At which strain along [1-100] under uniaxial stress does the band gap of GaInSeS (P-6m2) reach 0.78 eV, within 0.01 eV? We answer this with PBE+D3(BJ) calculations in GPAW. The available settings are -3, -2, -1 and 0 %, and no others can be used for a run.

Our first calculation is at 0 %. It gives 0.60 eV. The first run used a setting at one end of the range, and its value came out too low. That leaves only settings on one side, so the next run uses -1 %, which gives 0.67 eV. A linear estimate from the last two runs puts the target near -2.6 %. We run at -3 %, the closest available setting, and get 0.78 eV. With this, we are within the tolerance of the target, and no further runs are needed.